Which of 11 films with (11-20) faces has an electron affinity of 3.363 eV, within 0.040 eV? Candidates are calculated one at a time with PBE using VASP 6.6.1. The table below lists the band gap of each candidate. These values come from earlier calculations.

```
candidate          crystal structure             film  band gap (eV)
In2TeC(11-20)                    R3m            4.0 Å          1.047
Zn4CdTe2S3(11-20)                R3m            8.3 Å          1.693
GaInN2(11-20)                   P3m1           10.2 Å          0.684
Al2O3(11-20)                     R-3            7.3 Å          3.529
In3As2P(11-20)                  P3m1            8.6 Å          0.917
ZnCd2S3(11-20)                  P3m1            4.1 Å          2.283
Si2GeSn(11-20)                  P3m1  8.2 Å, H-capped          1.393
NaLaSeO(11-20)                   R3m           16.0 Å          1.692
MnCdS2(11-20)                    R3m            4.1 Å          0.635
Be2Cd2TeS3(11-20)               P3m1            3.9 Å          2.714
GaIn2Sb2As(11-20)               P3m1            9.0 Å          0.754
```

Candidates are chosen with one trend in mind. In earlier results for films with (11-20) faces, those with a larger band gap mostly show a smaller electron affinity. Candidate one is GaIn2Sb2As(11-20). Its calculated electron affinity is 3.933 eV. The last result is too high. A larger band gap should help, so NaLaSeO(11-20) (1.692 eV) is calculated. It gives 2.255 eV. A straight line through the last two results puts the target at a band gap of about 1.073 eV. Of the crystals left, In2TeC(11-20) comes nearest, with 1.047 eV. It gives 3.958 eV. From a straight line through the last two results, the band gap should be about 1.272 eV. Si2GeSn(11-20), with 1.393 eV, is the nearest one left. It gives 3.378 eV. This crystal meets the target. No further candidates were checked.